Calculations with r2SCAN+D3(BJ) in the unnamed plane-wave code were used to find which of 12 crystals that contain magnesium has a mean nearest-neighbour distance of 1.1895 Å, within 0.0400 Å. We calculated one candidate at a time.

The following table lists the mean atomic mass, which is known for every candidate.

| candidate | structure | mean atomic mass (u) |
|---|---|---|
| MgZnCd2Se4 | I-4 | 78.8 |
| MgCdH4O4 | C2/m | 20.5 |
| MgHg4Te4Se | R3m | 141.6 |
| LiMgBi | half-Heusler | 80.1 |
| MgSe | rock salt | 51.6 |
| MgZnO2 | C2/m | 30.4 |
| Mg6Se5S | R3 | 47.7 |
| MgBi2O6 | P4_2/mnm | 59.8 |
| MgF2 | rutile | 20.8 |
| MgZnO2 | Pmc2_1 | 30.4 |
| MgCdCl4 | C2/m | 46.4 |
| MgGeO3 | R-3 | 29.0 |

In earlier results for crystals that contain magnesium, crystals whose mean atomic mass is higher mostly have a larger mean nearest-neighbour distance. We rely on this trend when selecting candidates.

For the first candidate, LiMgBi, the mean nearest-neighbour distance came out as 2.7883 Å.

The value was too high. The next candidate, MgCdH4O4, has a lower mean atomic mass of 20.5 u, and it gave 1.2051 Å.

It is therefore the crystal that was looked for. The search required two runs.